### Search over pressure for a target density of LiBiO3 (R-3c)

Goal: a density of 7.624 g/cm³ (tolerance 0.020 g/cm³) for LiBiO3 (R-3c), by adjusting the pressure. Method: PBEsol in the unnamed code. In this setup, runs are possible only at 0, 2.5, 5 and 7.5 GPa.

I began with a run at 0 GPa, which gave 7.335 g/cm³. At this point the result is too low. I know that pressure raises the density, so the next setting to try is 5 GPa. It gave 7.632 g/cm³. The result lies within the tolerance of the target, so no further runs are needed.